Matching a wanted substitution energy within mercury-doped crystals

We look for a crystal with a substitution energy of 0.81 eV, give or take 0.20 eV, among 12 mercury-doped crystals. Each candidate is calculated in turn with MACE-MPA-0 in MACE.

For each candidate, the distance to the site's neighbours from earlier calculations is listed here.

| candidate | crystal structure | defect | mean distance to neighbours (Å) |
|---|---|---|---|
| AlGaInAs3 | Cm | Hg-doped, cell of 24 atoms | 2.650 |
| Sc3InN4 | Cmmm | Hg-doped, cell of 32 atoms | 2.401 |
| Ga2InCuO4 | P-6m2 | Hg-doped, cell of 32 atoms | 2.295 |
| Ga2InN3 | P3m1 | Hg-doped, cell of 24 atoms | 2.242 |
| Ga2In2SbAs3 | R3m | Hg-doped, cell of 32 atoms | 2.678 |
| Ga4B2SbP5 | P3m1 | Hg-doped, cell of 48 atoms | 2.465 |
| Al3GaO6 | R3 | Hg-doped, cell of 40 atoms | 2.258 |
| Ga3AlAs4 | P3m1 | Hg-doped, cell of 32 atoms | 2.630 |
| GaInAsP | P3m1 | Hg-doped, cell of 32 atoms | 2.598 |
| Zn4SeS3 | R3m | Hg-doped, cell of 32 atoms | 2.546 |
| AlInBAs3 | P3m1 | Hg-doped, cell of 24 atoms | 2.597 |
| Cu2ZnSnS4 | I-4 | Hg-doped, cell of 32 atoms | 2.560 |

In mercury-doped crystals, as earlier results show, the substitution energy mostly decreases as the distance to the site's neighbours becomes larger. This served as our guide in the search.

1. Our first candidate, Hg-doped Ga2InN3, gives a substitution energy of 3.01 eV.
2. Too high, so we move to a larger distance to the site's neighbours. The candidate Hg-doped Ga4B2SbP5 has 2.465 Å and gives 1.96 eV.
3. Since the value is too high, the next choice is Hg-doped Cu2ZnSnS4, with a larger distance to the site's neighbours of 2.560 Å. Its result is 1.44 eV.
4. A straight-line estimate through the latest two results gives a distance to the site's neighbours of about 2.675 Å. Of the candidates not yet calculated, Hg-doped Ga2In2SbAs3 lies nearest, at 2.678 Å, and yields 0.75 eV.

With 0.75 eV, Hg-doped Ga2In2SbAs3 is within tolerance, so it is the answer. In total we needed four runs.